To find which of 12 crystals of four elements has an effective hole mass of 2.892 mₑ within 0.100 mₑ, I calculated the effective hole mass for one candidate at a time with PW91 in GPAW. The crystal structures were relaxed beforehand with PBE, not with the method used for these values. Earlier calculations give the following minimum direct gaps for the candidates:

| candidate | structure | minimum direct gap (eV) |
|---|---|---|
| Y2ScInN4 | I-4m2 | 0.870 |
| Li16Sb2N8O | R-3 | 2.405 |
| AlInB2N4 | P3m1 | 0.619 |
| AlGa2InO6 | Cm | 1.736 |
| Li2TaCo3O8 | R-3m | 0.957 |
| KLaHf2O6 | Amm2 | 3.817 |
| Li2CdSiTe4 | I-4 | 1.728 |
| Pb8Te3Se4S | P3m1 | 0.970 |
| Zn2CdHgTe4 | Cm | 0.319 |
| Li16Ta2N8O | R-3 | 3.527 |
| K2Pb2SbP | P3m1 | 0.305 |
| Al3Ga2As2P3 | Imm2 | 1.644 |

Among crystals of four elements, a larger minimum direct gap has mostly gone together with a larger effective hole mass in earlier results, and we can use that to pick candidates.

The calculation for Li2CdSiTe4, the first candidate, gives 0.432 mₑ.

The result is below the target, so I moved to a crystal with a larger minimum direct gap, namely Li16Ta2N8O (3.527 eV). That gives 2.865 mₑ.

With 2.865 mₑ, Li16Ta2N8O is close enough to 2.892 mₑ. The search needed two runs.